### Finding the pressure that gives SiGeC (Ima2) the wanted density

Calculations with VASP 6.6.1 at the SOGGA level are employed to determine the pressure at which the density of SiGeC (Ima2) equals 4.99 g/cm³ within 0.02 g/cm³. It should be kept in mind that the available settings are limited to 0, 3, 6 and 9 GPa.

The opening run is made at 9 GPa and returns 5.09 g/cm³.

The result so far was too high, and since pressure raises the density, the next run used 3 GPa, which gave 4.86 g/cm³.

Drawing a straight line through the last two points suggests roughly 6.4 GPa, so the run is made at the nearest setting, 6 GPa, which yields 4.98 g/cm³.

Since this meets the target of 4.99 g/cm³ within the tolerance, the search ended here, having required three runs in all.